Target: an elastic constant C44 of 67.82 GPa, within 2.00 GPa, among 13 crystals that contain lanthanum. Candidates are calculated sequentially with PET-OMat-S in UPET.

Values of mean nearest-neighbour distance from earlier calculations are available for all candidates:

<table>
<tr><th>candidate</th><th>structure</th><th>mean nearest-neighbour distance (Å)</th></tr>
<tr><td>La5Pb3Br</td><td>P6_3/mcm</td><td>3.29</td></tr>
<tr><td>LaAg</td><td>CsCl type</td><td>3.32</td></tr>
<tr><td>La3Sn</td><td>Cu3Au type</td><td>3.57</td></tr>
<tr><td>LaCeB8C4</td><td>I4/mmm</td><td>1.77</td></tr>
<tr><td>LaN</td><td>rock salt</td><td>2.65</td></tr>
<tr><td>La3CoBr3</td><td>Pm-3m</td><td>3.01</td></tr>
<tr><td>LaSb</td><td>rock salt</td><td>3.27</td></tr>
<tr><td>La2TiRuO6</td><td>R-3</td><td>2.07</td></tr>
<tr><td>LaYRh6Sn4</td><td>P6/mmm</td><td>2.77</td></tr>
<tr><td>LaYCo6Sn4</td><td>P6/mmm</td><td>2.66</td></tr>
<tr><td>La2Ir2I</td><td>P6_3/mmc</td><td>2.99</td></tr>
<tr><td>La2AlFeO6</td><td>Fm-3m</td><td>2.06</td></tr>
<tr><td>La2VMnO6</td><td>R-3</td><td>2.07</td></tr>
</table>

Among crystals that contain lanthanum, a larger mean nearest-neighbour distance has mostly gone with a lower elastic constant C44 in earlier results. The search uses this to decide which candidate to try.

1. The first candidate is La5Pb3Br, with a calculated elastic constant C44 of 24.91 GPa.
2. Too low. The next choice is LaN, whose mean nearest-neighbour distance of 2.65 Å is smaller, and it yields 66.89 GPa.

This crystal meets the target of 67.82 GPa, which concludes the search after two runs.